### Searching among tin-doped crystals for a crystal with a prescribed substitution energy

The task is to identify, among 12 tin-doped crystals, a crystal whose substitution energy equals 0.8 eV within 0.1 eV. Calculations are performed with HSE06 in the unnamed plane-wave code for one candidate at a time. The starting point is the change in volume per atom of the candidates, taken from earlier calculations and given in the following table.

\begin{tabular}{lrrr}
\hline
candidate & crystal structure & defect & change in volume (\%) \\
\hline
In2Pt & antifluorite & Sn-doped, cell of 24 atoms & 3.17 \\
FeCo2Si & Heusler & Sn-doped, cell of 32 atoms & 2.63 \\
AlAs & NiAs type & Sn-doped, cell of 36 atoms & 1.80 \\
Sc2Ge2O7 & C2/m & Sn-doped, cell of 33 atoms & 2.08 \\
FeSi & CsCl type & Sn-doped, cell of 32 atoms & 3.06 \\
GaCd2AgTe4 & I-42m & Sn-doped, cell of 32 atoms & 2.05 \\
Zr5Si3 & P6\_3/mcm & Sn-doped, cell of 32 atoms & 1.53 \\
Sr2ZnSb2 & Ibam & Sn-doped, cell of 30 atoms & 0.14 \\
Zr5Ge3 & P6\_3/mcm & Sn-doped, cell of 32 atoms & 1.25 \\
SiB3 & Imma & Sn-doped, cell of 32 atoms & 2.52 \\
ZnTe & zinc blende & Sn-doped, cell of 32 atoms & 3.15 \\
ZnGeSb2 & I-42d & Sn-doped, cell of 32 atoms & 0.00 \\
\hline
\end{tabular}

For tin-doped crystals, earlier results indicate that a larger change in volume per atom mostly comes with a higher substitution energy, so the next candidate is picked accordingly.

The first candidate is Sn-doped AlAs, for which the substitution energy comes out as 1.2 eV. The result is above the target, so we continue with Sn-doped Zr5Ge3, a candidate with a smaller change in volume per atom (1.25 %), and obtain 0.9 eV. The crystal therefore matches the target within the tolerance and is the one the search was looking for.